At which biaxial strain in the (001) plane does the density of Al3Ga2As3P2 (Cm) come to 3.70 g/cm³, within 0.01 g/cm³? The question is addressed by calculations with PET-OMat-S, carried out in UPET 0.3.1. Because the runs were restricted to 0, +1.2, +2.4 and +3.6 %, intermediate settings are not considered here.

For the first run, at 0 %, the value obtained is 3.75 g/cm³. Given that stretching a crystal usually lowers its density, and that the present value is too high, the setting +1.2 % follows. Its result is 3.70 g/cm³. Since the target of 3.70 g/cm³ is met within the tolerance, the search stops here.